To find an ionisation energy of 5.00 eV within 0.10 eV among 13 films with (110) faces, we calculated the candidates one at a time with HSE06 in VASP. These calculations start from structures that were relaxed with PBE beforehand.

The band gap of every candidate is already known from earlier calculations:

\begin{tabular}{lrrr}
\hline
candidate & crystal structure & film & band gap (eV) \\
\hline
AlSb(110) & zinc blende & 6.6 Å & 0.57 \\
ScAuSn(110) & half-Heusler & 9.2 Å & 0.18 \\
GaSb(110) & zinc blende & 6.6 Å & 0.73 \\
CdO(110) & zinc blende & 7.3 Å & 1.75 \\
SiS2(110) & I-42d & 11.4 Å & 3.52 \\
SiGe(110) & zinc blende & 5.9 Å, H-capped & 2.30 \\
HfC(110) & zinc blende & 3.6 Å & 1.29 \\
Ge2N2O(110) & Imm2 & 11.8 Å & 2.98 \\
Mg3ZnO4(110) & P4/mmm & 4.3 Å & 3.75 \\
LiCuH2(110) & I-42d & 9.0 Å & 2.84 \\
MgSnPb4S6(110) & P2/m & 3.6 Å & 0.79 \\
GeSe2(110) & I-42d & 8.5 Å & 2.42 \\
ScAlN2(110) & P4/mmm & 6.5 Å & 2.25 \\
\hline
\end{tabular}

For films with (110) faces, earlier results point to a rule: a larger band gap usually means a higher ionisation energy. That guides the choice of candidates. A first calculation for Mg3ZnO4(110) gives an ionisation energy of 5.99 eV. The result is above the target, so the next candidate should have a smaller band gap. LiCuH2(110), with 2.84 eV, comes out at 5.08 eV. That fits, so the search stops with this crystal.